### Search over pressure for a target mean nearest-neighbour distance in ZnS (zinc blende)

This report covers a search for the pressure that gives ZnS (zinc blende) a mean nearest-neighbour distance of 2.253 Å within 0.005 Å, based on AM05 calculations in ABINIT. Runs can only be made at the following settings: 0, 3, 6, 9 and 12 GPa.

The initial calculation is made at 0 GPa and returns 2.323 Å. Status: the value is too high. It is known that pressure usually brings the atoms closer together. Setting 3 GPa lies on the side this indicates, and its result is 2.295 Å. The last step went the right way but not far enough. The next run, at 9 GPa, gives 2.250 Å. That meets the target of 2.253 Å within the set tolerance, so no further runs are needed.